Finding the share of Si replaced by Ge that gives SiSnC2 (R3m) a chosen volume per atom

The task is to find the share of Si replaced by Ge at which SiSnC2 (R3m) has a volume per atom of 13.4 Å³, within 0.1 Å³. The calculations use PBE in the unnamed code. Runs are possible only at 0, 33.3, 66.7 and 100 %.

A first calculation at 33.3 % yields 13.7 Å³.

The value is too high. A single run gives no direction, so the next try is at 100 %. The result is 14.3 Å³.

The step went the wrong way. Next is 0 %, on the opposite side. It gives 13.4 Å³.

This matches the target of 13.4 Å³ within the tolerance. The search stops here.

The table lists each run described above, in order.

```
share replaced (%),volume per atom (Å³)
33.3,13.7
100,14.3
0,13.4
```